The question is which of 16 crystals that contain yttrium has a band gap of 1.94 eV, within 0.20 eV. The band gap is calculated for one candidate at a time with LDA in GPAW. The following table lists each candidate with its mean atomic mass.

\begin{tabular}{lr}
\hline
candidate & mean atomic mass (u) \\
\hline
LaYN2 (P4/mmm) & 64 \\
Y3GaN4 (P-4m2) & 49 \\
YP (rock salt) & 60 \\
YCuS2O8 (Amm2) & 29 \\
Y2HfSiO7 (Cm) & 45 \\
KYO2 (R-3m) & 40 \\
La3Y3Nb2O14 (C2) & 50 \\
Y2CdHg (P4/mmm) & 123 \\
CaYGeH (P-6m2) & 51 \\
YSc2InN4 (P4mm) & 44 \\
LaYTa2O8 (C2) & 60 \\
LiYSe2 (R-3m) & 63 \\
YCu2Ge2 (I4/mmm) & 72 \\
YInAu4 (F-43m) & 165 \\
Y4ZrHfSi2O14 (Cm) & 41 \\
YAgTe2 (I-42d) & 113 \\
\hline
\end{tabular}

This search draws on earlier results for crystals that contain yttrium. In those, the band gap was mostly smaller when the mean atomic mass was higher. The next candidate is chosen accordingly. The search starts with CaYGeH. The result is 0.00 eV. This is below the target. The next candidate should have a lower mean atomic mass. The choice is YCuS2O8 (29 u), which gives 2.06 eV. With this result the search is complete after two runs. This crystal is the answer.